## Tuning the volume per atom of Ga5In3TeSe7 (Cm) by biaxial strain in the (100) plane

The target is a volume per atom of 27.58 Å³ for Ga5In3TeSe7 (Cm), with a tolerance of 0.04 Å³. The setting varied is biaxial strain in the (100) plane, and each point is calculated with PBE+D3(BJ) in GPAW 26.7.0. Only 0, +0.8, +1.6 and +2.4 % can be used as settings for the runs.

The first run, at 0 %, gives 26.99 Å³. The value so far is too low. Since stretching a crystal usually gives it more volume, the next run uses +0.8 %, which gives 27.28 Å³. A straight line through the last two runs reaches the target at about +1.63 %. The nearest available setting is +1.6 %, which gives 27.58 Å³. That matches the target of 27.58 Å³ within the tolerance, and the search stops here.